The aim here is to find the biaxial strain in the (001) plane at which the density of Ti2AlGa (Pmmm) reaches 4.955 g/cm³, to within 0.010 g/cm³. This was done with calculations using PBE in GPAW. Because the available runs cover just -2, -1, 0, +1 and +2 %, the question can only be answered to the resolution of these settings.

At 0 %, the first calculation gives 4.989 g/cm³.

It is known that stretching a crystal usually lowers its density. As the result up to this point was too high, this pointed towards +1 %, which gave 4.925 g/cm³.

No setting gave a result within the tolerance. The target of 4.955 g/cm³ lies between the results for 0 % and +1 %, which are neighbouring settings, but neither is close enough. The nearer of the two is +1 %, with 4.925 g/cm³, and a straight line between the two results reaches the target at about +0.5 %.